I ask which of 12 crystals of space group P4/mmm has an effective electron mass of 0.27 mₑ, within 0.02 mₑ, and calculate the effective electron mass for one candidate at a time with PBEsol in VASP.

From earlier calculations, the candidates have the band gaps shown here.

```
candidate,band gap (eV)
Al7InN8,2.19
InTlI2,0.87
Rb2BaZnF6,3.87
SrSc2ZrO6,1.38
NaSn2BiO6,1.75
Cs2NaBiF6,3.22
Mg6ZnCdO8,1.27
K3BaSe2Br,1.01
SrZnF4,3.94
YScAl2O6,1.79
Cs2ZnPbBr6,0.75
Mg3HfSn2O9,0.74
```

For crystals of space group P4/mmm, earlier results show that a larger effective electron mass mostly comes with a larger band gap. This guides my choice among the candidates. I start with SrZnF4 and obtain 0.48 mₑ. Since the result lies above the target, I choose a candidate with a smaller band gap. It is YScAl2O6 (1.79 eV), and the result is 0.66 mₑ. This goes against the rule: YScAl2O6 lies further from the target than before. So band gap alone does not settle the matter, and I continue. To bring the value down I take Mg3HfSn2O9, whose band gap of 0.74 eV is smaller. It yields 0.24 mₑ. On a straight line through the last two results the target lies at a band gap of about 0.82 eV, so I go to InTlI2, which comes nearest among the rest at 0.87 eV. It yields 0.27 mₑ. This crystal meets the target of 0.27 mₑ, so the search ends here.